## Tuning the maximum zone-centre vibration frequency of InSb (zinc blende) by share of In replaced by Ga

Calculations with PBEsol in GPAW 26.7.0 were used to determine the share of In replaced by Ga for which InSb (zinc blende) reaches a maximum zone-centre vibration frequency of 220.72 cm⁻¹, within 2.00 cm⁻¹. The available runs are restricted to 0, 25, 50, 75 and 100 %, and intermediate settings were not computed.

A first calculation at 0 % yields 173.54 cm⁻¹.
With the first run at an extreme setting giving too low a value, there was only one way to go, and 50 % was run next, giving 203.67 cm⁻¹.
The last two runs, joined by a straight line, suggest roughly 78 %, and the nearest setting we could use, 75 %, yields 209.89 cm⁻¹.
The change was in the right direction but too small, and the next run, at 100 %, goes further. It gives 219.91 cm⁻¹.
This is within the tolerance, which ends the search after four runs.